At what biaxial strain in the (001) plane does the in-plane stress of AgI (zinc blende) reach -0.57 GPa, to within 0.05 GPa? We answer this with calculations using PBE in the unnamed plane-wave code. Runs are available at -3, -1.5, +1.5 and +3 % only, so the answer must be sought among these settings.

Starting at -1.5 %, the result is -0.27 GPa. As the current value is too high and more stretching needs more tensile stress, the search moves to -3 %. This gives -0.55 GPa. This is within the tolerance, so the search stops here.